We want to find the thickness of a film with (100) faces at which Hf2Mo2CN (Cmmm) has a surface energy of 1.719 J/m², to within 0.001 J/m². The calculations use PET-OMat-S in UPET. In this set of calculations, runs are possible at 3.5, 7, 10.4 and 13.9 Å and nowhere in between.

Our first calculation is at 10.4 Å, and it gives 1.721 J/m². That is too high, and one run cannot tell us which way to go, so we try 7 Å next. It gives 1.750 J/m². The value moved away from the target, so the next run is at 13.9 Å, in the opposite direction, giving 1.719 J/m². This lands close enough to 1.719 J/m², and we stop.